### Setting the volume per atom of FeF2 (rutile) through adjustment of the pressure

Using the unnamed code with PBE, a series of runs is made to locate the pressure at which the volume per atom of FeF2 (rutile) matches 11.46 Å³ to within 0.07 Å³. Runs may be carried out at 0, 5, 10 and 15 GPa, and at no other settings.

Starting at 5 GPa yields 11.91 Å³. It is known that pressure lowers the volume per atom. With the present value too high, the search therefore moves to 10 GPa, which returns 11.45 Å³. The target is reached to within tolerance, and the search ends. An interpolation between runs places the exact value of 11.46 Å³ at around 9.89 GPa.